The electron affinity of CdS (wurtzite) is to be brought to 4.3 eV, within 0.1 eV, by choosing the thickness of a film with (10-10) faces. The calculations use GPAW with PBEsol. Calculations can be done at 3.6, 7.1, 10.7 and 14.3 Å and at no other setting.

At 3.6 Å, the first run gives 3.8 eV.

A value that is too low at the outermost setting leaves a single direction open. The search therefore continues with 10.7 Å and obtains 4.5 eV.

Since the target falls between the results at 3.6 Å and 10.7 Å, a run at 7.1 Å, which lies between the two, comes next and gives 4.3 eV.

This agrees with 4.3 eV to within the tolerance, and the search is complete.